# Locating a crystal with a chosen volume per atom among crystals that contain zinc

Using PBEsol in VASP 6.6.1, we went through 11 crystals that contain zinc one candidate at a time, looking for one with a volume per atom of 17.1 Å³, within 0.8 Å³.

The mean atomic mass of each candidate is already available, as the following table shows.

```json
[
  {"candidate": "Mg3Zn2Se5 (C2/m)", "mean atomic mass (u)": 59.9},
  {"candidate": "RbZnCO3F (P-6m2)", "mean atomic mass (u)": 32.8},
  {"candidate": "Zn3Te2Se (P-3m1)", "mean atomic mass (u)": 88.4},
  {"candidate": "ZnNi3O4 (R-3m)", "mean atomic mass (u)": 38.2},
  {"candidate": "MgZn3Se4 (R3m)", "mean atomic mass (u)": 67.0},
  {"candidate": "Zn5SeS4 (Imm2)", "mean atomic mass (u)": 53.4},
  {"candidate": "Zn3CdSe3S (R3m)", "mean atomic mass (u)": 72.2},
  {"candidate": "ZnNi2Pb (Heusler)", "mean atomic mass (u)": 97.5},
  {"candidate": "Zn4SiSnO8 (C2/m)", "mean atomic mass (u)": 38.3},
  {"candidate": "Zn2Cd2Te3Se (R3m)", "mean atomic mass (u)": 102.2},
  {"candidate": "HgZnTe2 (P3m1)", "mean atomic mass (u)": 130.3}
]
```

In earlier results for crystals that contain zinc, candidates with a higher mean atomic mass mostly also had a larger volume per atom, so we let the mean atomic mass steer the search.

For Zn4SiSnO8, the first candidate, we obtain 10.7 Å³.

The result falls short of the target, which points to a higher mean atomic mass. We therefore take MgZn3Se4 (67.0 u) and obtain 23.3 Å³.

A linear estimate from the two latest results points to a mean atomic mass around 52.9 u, and Zn5SeS4 (53.4 u) is the nearest candidate still left. It gives 19.8 Å³.

In short, the search comes up empty. Judging by the results so far and the rule we followed, the wanted crystal should have a mean atomic mass between 38.3 u and 53.4 u, but the candidates not yet computed all lie outside this range. The closest value we obtained was 19.8 Å³, for Zn5SeS4.